We search 8 crystals with the Heusler structure for a transverse speed of sound of 3.64 km/s, within 0.05 km/s. Each candidate is calculated in turn with PBE in SIESTA.

Earlier calculations provide the volume per atom for each candidate, as listed in the table.

```
candidate,volume per atom (Å³)
TiAlRu2,14.18
LiAl2Rh,13.89
ZrCu2Hg,16.16
ZrCdCu2,16.32
Al2FeRh,12.76
Li2LaGa,20.68
Li2LaIn,23.01
Li2LaAl,21.56
```

Earlier results for crystals with the Heusler structure show that those with a larger volume per atom mostly have a lower transverse speed of sound. This guides the choice of candidate.

For Al2FeRh, the first candidate, the transverse speed of sound is 4.01 km/s. The value exceeds the target. A larger volume per atom is called for. TiAlRu2 has 14.18 Å³ and gives 3.43 km/s. By a straight line through the last two results, the target needs a volume per atom of about 13.67 Å³. We pick LiAl2Rh, whose volume per atom of 13.89 Å³ is closest. It gives 3.47 km/s. No crystal was found. The window for the volume per atom was 12.76 Å³ to 13.89 Å³. This window follows from the data and from the rule behind the search. None of the untried candidates falls inside it. The closest result was 3.47 km/s, for LiAl2Rh.